The objective is a film height of 3.240 Å for Hf3SnSe2S6 (single layer), to within 0.005 Å, by adjusting the biaxial strain in its plane. Each run is a PBEsol calculation in VASP. Only the following settings can be evaluated: 0, +0.75, +1.5 and +3 %.

The starting point is 0 %. The result there is 3.285 Å. With the first run at the limit of the range giving too high a value, the remaining settings all lie on one side of it. Of these, +0.75 % is taken next. The result is 3.262 Å. A straight line through the last two runs reaches the target at about +1.47 %. The nearest available setting is +1.5 %, which gives 3.238 Å. This meets the tolerance, and the search is complete after three runs.